### Finding the biaxial strain in the (001) plane that gives CaF2 (fluorite) a target minimum direct gap

At which biaxial strain in the (001) plane does the minimum direct gap of CaF2 (fluorite) reach 7.203 eV, within 0.010 eV? This is answered here by calculations with PBE+D3 in VASP. The structures used here come from an earlier relaxation with PBE. For reference, the available settings are -1, -0.5, 0, +0.5 and +1 %, and no others.

The first run, at −0.5 %, gives 7.387 eV. Since the result is too high and the direction is not yet known, the next run is at −1 %. It yields 7.410 eV. The target lies the other way. A run at 0 % gives 7.361 eV. Continuing in the same direction, the next run is at +0.5 %, with a result of 7.282 eV. From the last two runs, a linear estimate gives roughly +1.00 %. The next run is at +1 %, the nearest available setting, with a result of 7.202 eV. That is close enough to the target of 7.203 eV, and the search stops here.